Tuning the minimum direct gap of TaGaO4 (Cmc2_1) by biaxial strain in the (010) plane

Target: a minimum direct gap of 2.54 eV for TaGaO4 (Cmc2_1), within 0.01 eV. Parameter: biaxial strain in the (010) plane. Method: PBE in CP2K 2026.2. Permitted settings for the runs: -2, -1, 0, +1 and +2 %.

The first run, at 0 %, gives 2.43 eV. The value is too low, and the direction of change is not yet known, so a second run is made at -2 %, giving 2.30 eV.

The linear estimate is +1.7 %. The next run is therefore at +2 %, and it gives 2.54 eV. This is within the tolerance, and the search ends.